This search varies the thickness of a film with (101) faces for BeO (P4_2/mnm) until its surface energy comes within 0.005 J/m² of 1.634 J/m². Each run uses HSE06 in VASP. Runs are possible only at 4.6, 7, 9.3 and 11.6 Å.

The first try uses 7 Å and yields 1.716 J/m². This exceeds the target, but one result cannot say which way to move. A second run at 11.6 Å gives 1.727 J/m². The last step went the wrong way, so the next run lies on the other side, at 4.6 Å. It gives 1.632 J/m². That is within the tolerance. The search ends after three runs.